**Which of the crystals that contain antimony meets a target minimum direct gap**

The aim is to find, among 13 crystals that contain antimony, one with a minimum direct gap of 0.37 eV, within 0.06 eV. Candidates are calculated one by one with PBEsol in SIESTA. Earlier calculations give the formation energy of each candidate:

```
candidate   structure  formation energy (eV/atom)
AlGa3Sb2P2       Amm2                       -0.21
Mn2CuSbSe4         Cm                       -0.15
Ca4Sb2O        I4/mmm                       -1.77
TaSbO5           I4mm                       -1.79
B5Sb2AsN2          C2                        0.12
LaSb3O9        C222_1                       -1.35
AlGaInSb3          Cm                       -0.10
Mg3SbP           Pmm2                       -0.41
Li2AgSbBr6      Fm-3m                       -0.86
Rb2TlSbCl6      Fm-3m                       -1.49
Sr3SbP           Pmm2                       -0.92
AlGaInSb3        Pmm2                       -0.10
NaLi2LaSb2      P-3m1                       -0.85
```

Earlier results for crystals that contain antimony show that a higher formation energy mostly goes with a smaller minimum direct gap. This guides the choice.

First calculated is AlGaInSb3 (Pmm2): 0.17 eV. Below the target. Next is AlGa3Sb2P2, whose formation energy is lower at -0.21 eV/atom, giving 0.24 eV. The value falls short of the target, which points to a lower formation energy. Mg3SbP, with -0.41 eV/atom, gives 0.39 eV. With this result, the crystal sought is found after three runs.